This example shows how to search for the biaxial strain in the (001) plane that brings the density of Tl2TeCl6 (Fm-3m) to 5.383 g/cm³, within 0.006 g/cm³. Each run is an LDA calculation in GPAW. Runs are possible at -0.75, 0, +0.75 and +1.5 %, and at no other settings in between or beyond these.

The first run, at −0.75 %, gives 5.475 g/cm³. With the value currently too high, we can use the fact that stretching a crystal usually lowers its density. This points us to 0 %, which gives 5.438 g/cm³. That step was in the right direction but fell short, so we continue to +1.5 %, which gives 5.372 g/cm³. Because the target sits between the results at 0 % and +1.5 %, we run at +0.75 % next. The result is 5.403 g/cm³. So no available setting is close enough. The target of 5.383 g/cm³ lies between the results of the neighbouring settings +0.75 % and +1.5 %, both outside the tolerance. We report +1.5 % as the closest, with 5.372 g/cm³, and note that a straight line between the two results reaches the target at about +1.23 %.

Here, in order, is the full list of runs that we have just worked through.

\begin{tabular}{lr}
\hline
strain (\%) & density (g/cm³) \\
\hline
-0.75 & 5.475 \\
0 & 5.438 \\
1.5 & 5.372 \\
0.75 & 5.403 \\
\hline
\end{tabular}